This section determines the biaxial strain in the (11-20) plane at which Ga3AsPN (P3m1) attains a density of 4.87 g/cm³, with a tolerance of 0.01 g/cm³. All runs use PBEsol in VASP. The settings open to calculation are 0, +1.2, +2.4 and +3.6 %.

At 0 %, the calculation yields 5.09 g/cm³.

At this stage the value is too high. Because stretching a crystal usually lowers its density, the search moves to +1.2 %. The result is 5.02 g/cm³.

The last two runs define a straight line. It meets the target at roughly +3.8 %, so the next run is at +3.6 %. The value is 4.87 g/cm³.

This meets the target of 4.87 g/cm³ within the tolerance. The search stops after three runs.